Here the task is to find the strain along [110] under uniaxial stress that brings the minimum direct gap of BaSrHfSnO6 (F-43m) to 3.85 eV, with a tolerance of 0.01 eV. The runs are done with PBEsol in PySCF. The runs I have available cover -0.75, 0, +0.75 and +1.5 % and nothing in between.

My first calculation is at 0 %. It gives 3.96 eV.
Too high, then. I do not yet know which way to move, so I try -0.75 %, which gives 3.99 eV.
That moved away from the target. The next run is therefore at +0.75 %, on the other side, and gives 3.91 eV.
Drawing a straight line through the last two results, I expect the target near +1.88 %. I take the closest available setting, +1.5 %, and get 3.85 eV.
This is near enough to 3.85 eV, and the search is finished.